For Nb2C (CdI2 type), the question is at which thickness of a film with (10-10) faces the density of states near the Fermi level reaches 1.044 states/eV per atom, within 0.020 states/eV per atom. Calculations with PBE in GPAW 26.7.0 answer it one run at a time. The calculations can only be carried out at a fixed set of settings, namely 5.4, 8.1, 10.8 and 13.6 Å.

At 10.8 Å, the starting point, the result is 0.701 states/eV per atom.

This falls short of the target. One result alone cannot tell us the direction to go, so we try 5.4 Å next and get 1.041 states/eV per atom. At 5.4 Å we get 1.041 states/eV per atom, close enough to 1.044 states/eV per atom. The search is complete after two runs.